One candidate at a time, PBEsol calculations in VASP 6.6.1 are used to find which of 11 crystals of three elements reaches a maximum zone-centre phonon frequency without LO shift of 620.5 cm⁻¹, to within 20.0 cm⁻¹.

The table below lists the mean nearest-neighbour distance for each candidate, as obtained in earlier calculations.

| candidate | structure | mean nearest-neighbour distance (Å) |
|---|---|---|
| FeCo2Si6 | P-3m1 | 2.3004 |
| ZrPtSi | Pnma | 2.5643 |
| Sr3NCl3 | Pm-3m | 2.8345 |
| SiGeO4 | I4_1md | 1.7906 |
| PdGeO2 | P4/mmm | 2.1296 |
| YScN2 | R-3m | 2.3131 |
| LiS3I | P6_3 | 2.3944 |
| TaWC2 | P4/mmm | 2.1968 |
| Pb2NCl | P-4m2 | 2.5000 |
| Y3AlN4 | P-43m | 2.0763 |
| TaAlO4 | C2/m | 1.8678 |

For crystals of three elements, a larger mean nearest-neighbour distance has mostly been found together with a lower maximum zone-centre phonon frequency without LO shift in earlier results. The next candidate was selected on this basis.

1. The first candidate is Pb2NCl. Its maximum zone-centre phonon frequency without LO shift comes out as 387.2 cm⁻¹.
2. Since the result is too low, TaWC2 follows, its mean nearest-neighbour distance being smaller at 2.1968 Å. It gives 632.5 cm⁻¹.

This crystal is the one sought, and the search ends here.